Search for the biaxial strain in the (0001) plane at which TiPBr (P-6m2) reaches a target strain normal to the plane

The strain normal to the plane of TiPBr (P-6m2) is to reach -0.356 %, within 0.060 %, by choice of the biaxial strain in the (0001) plane. Runs use rVV10 in the unnamed code. The available settings are limited to -1.5, -0.75, +0.75 and +1.5 %.

The search starts at +1.5 %, with a result of -0.658 %. The value so far is too low. Since a crystal that is stretched in a plane usually gets thinner across it, the next run uses +0.75 %, which gives -0.353 %. This meets the target within the tolerance. The search ends after two runs. Interpolation between the runs puts exactly -0.356 % at about +0.757 %.